Search of films that contain lanthanum for a set value of band gap

A band gap of 2.9 eV, to within 0.2 eV, is sought among 10 films that contain lanthanum. Each candidate in turn is calculated with WC in SIESTA 5.4.2.

The table below gives the mean nearest-neighbour distance of each candidate, taken from earlier calculations.

<table>
<tr><th>candidate</th><th>crystal structure</th><th>film</th><th>mean nearest-neighbour distance (Å)</th></tr>
<tr><td>LaVO4(100)</td><td>I4_1/amd</td><td>11.3 Å</td><td>1.8342</td></tr>
<tr><td>LaY2(0001)</td><td>–</td><td>9 Å, Y at the surface</td><td>3.4878</td></tr>
<tr><td>La2Sb(100)</td><td>I4/mmm</td><td>9.1 Å</td><td>3.2517</td></tr>
<tr><td>La4Y2O9(100)</td><td>C2/m</td><td>13.5 Å</td><td>2.2807</td></tr>
<tr><td>LaNbO4(001)</td><td>I4_1/a</td><td>11.5 Å</td><td>1.9621</td></tr>
<tr><td>La3B3S2O7(010)</td><td>–</td><td>8 Å, S at the surface</td><td>1.6449</td></tr>
<tr><td>LaBO3(010)</td><td>–</td><td>8 Å, O at the surface</td><td>1.5779</td></tr>
<tr><td>La3B3Se2O7(010)</td><td>–</td><td>8 Å, Se at the surface</td><td>1.6608</td></tr>
<tr><td>LaOF(11-20)</td><td>R-3m</td><td>4.0 Å</td><td>2.2893</td></tr>
<tr><td>LaRhGe3(100)</td><td>I4mm</td><td>4.4 Å</td><td>2.6229</td></tr>
</table>

In earlier results for films that contain lanthanum, a smaller band gap was mostly found where the mean nearest-neighbour distance was larger. This relation, limited to films that contain lanthanum, is used to select candidates. The search starts with La2Sb(100), which gives 0.0 eV. The result is below the target, which points to a crystal with a smaller mean nearest-neighbour distance. LaVO4(100), whose mean nearest-neighbour distance is 1.8342 Å, gives 2.8 eV. The search therefore ends here, after two runs, with this crystal as the answer.